GaInAsP (P3m1): finding the biaxial strain in the (11-20) plane that gives the wanted band gap

I wanted the biaxial strain in the (11-20) plane at which GaInAsP (P3m1) has a band gap of 1.667 eV, to within 0.008 eV. To find it, I ran PBE0@PBE in GPAW. All structures come from an earlier relaxation with PBEsol. Runs are possible at -0.5, 0, +0.5 and +1 % and at no other settings.

The first run, at 0 %, gives 1.739 eV.

Too high so far. With only one point the direction is unclear, so the second run is at +0.5 %, giving 1.671 eV.

The target of 1.667 eV is met within the tolerance, and the search stops.